Using PBE in VASP 6.6.1, we calculate the effective electron mass of 10 crystals that contain tin one after the other until one of them comes within 0.020 mₑ of 0.149 mₑ. From earlier calculations, the band gap of each candidate is already known. The values are listed below.

```
candidate     structure  band gap (eV)
SnSiO4          P-42_1m          1.732
BaZr2SnO6          Amm2          3.170
Hf2SiSnO8          Imm2          2.379
Si9SnC2              P3          0.634
CsYSn2O6         P4/mmm          0.785
MgSi2SnO7            C2          3.302
Ge3Sn3P6N2          P-6          0.523
SiGe3Sn2N8           C2          1.082
Zr3Sn2Pb5O15        R3m          2.648
HfSiSn2O8           P-1          2.266
```

In crystals that contain tin, as earlier results show, the effective electron mass is mostly larger when the band gap is larger. This served as our guide in the search.

1. Our first candidate, SnSiO4, gives an effective electron mass of 0.262 mₑ.
2. The result is above the target. We therefore pick SiGe3Sn2N8, whose band gap is smaller at 1.082 eV, and obtain 0.176 mₑ.
3. A straight-line estimate through the latest two results gives a band gap of about 0.878 eV. Of the candidates not yet calculated, CsYSn2O6 lies nearest, at 0.785 eV, and yields 0.173 mₑ.
4. Since the value is too high, the next choice is Si9SnC2, with a smaller band gap of 0.634 eV. Its result is 0.296 mₑ.
5. Here the result for Si9SnC2 went against the trend in band gap, moving away from the target. We take this into account and continue. To bring the value down, we take Ge3Sn3P6N2, which has a smaller band gap (0.523 eV). This gives 0.161 mₑ.

Since this crystal meets the target, we stop here.